Here we search for one setting. What share of Sn replaced by Si brings the band gap of Li2SnF6 (P321) to 9.38 eV? We accept any result within 0.09 eV. The runs use the unnamed code with r2SCAN0. Keep in mind where the structures come from. They were relaxed earlier with HSE06. The available settings are 0, 33.3, 66.7 and 100 %. No values in between can be computed here.

We begin with a run at 33.3 %. It returns 9.55 eV. We are too high, and one point says nothing about the slope. Next we run at 66.7 %, and get 10.03 eV. Wrong direction. The next run is on the other side, at 0 %. There the value is 9.33 eV. That meets the tolerance. No further runs are needed.